Among 10 crystals with the half-Heusler structure, one was sought with a volume per atom of 18.45 Å³, within 0.40 Å³. The PBEsol calculations, run in VASP 6.6.1, took one candidate at a time. Each candidate's mean atomic mass was already available and is listed below.

| candidate | mean atomic mass (u) |
|---|---|
| LiAgS | 48.96 |
| ErAgSn | 131.28 |
| HfPdSi | 104.33 |
| ZnAlC | 34.79 |
| NaLiO | 15.31 |
| LiAlGe | 35.52 |
| NaZnN | 34.13 |
| ZnGaSb | 85.62 |
| MnCoS | 48.64 |
| ScNiSb | 75.14 |

Earlier results for crystals with the half-Heusler structure showed that those with a higher mean atomic mass mostly had a larger volume per atom, and this guided the choice.

The calculation for MnCoS, the first candidate, gave 12.75 Å³. That was too low, so the next candidate had a higher mean atomic mass: ZnGaSb, with 85.62 u. It gave 22.64 Å³. A linear estimate from the last two results pointed to a mean atomic mass of roughly 69.95 u. The closest candidate left was ScNiSb (75.14 u), which gave 18.32 Å³. That was close enough to 18.45 Å³, so this crystal was the one the search had been looking for. It took three runs.